## Selecting among crystals that contain scandium by band gap

A band gap of 0.995 eV, to within 0.100 eV, is sought among 9 crystals that contain scandium. Each candidate in turn is calculated with PBEsol in VASP. For each candidate, the mean nearest-neighbour distance is already known from previous calculations and is tabulated below.

```
candidate,structure,mean nearest-neighbour distance (Å)
ScTi3Ru4,Im-3m,2.661
ScGaO3,C2/c,1.866
ScTaO4,P-4m2,2.015
Ba2Sc2As2C,P-6m2,2.706
Sc5Al2P7,C2/m,2.550
ScAl2N3,Cmc2_1,1.923
Sc3AgAs2Se2,P-4m2,2.588
Sc5InN6,P-6m2,2.139
Sc6AlInN8,Pmm2,2.190
```

For crystals that contain scandium, previous results indicate that the mean nearest-neighbour distance and the band gap tend to move in opposite directions, a larger mean nearest-neighbour distance mostly accompanying a smaller band gap. The next candidate is chosen with this in mind.

Beginning with Sc6AlInN8, the result is 0.313 eV. That falls short, so the next candidate is ScTaO4, with a smaller mean nearest-neighbour distance of 2.015 Å. The calculation gives 2.490 eV. A linear estimate based on the last two results puts the required mean nearest-neighbour distance at about 2.135 Å. The nearest candidate left is Sc5InN6, with 2.139 Å, and the calculation gives 1.020 eV. This crystal matches the target within the tolerance and is the one sought.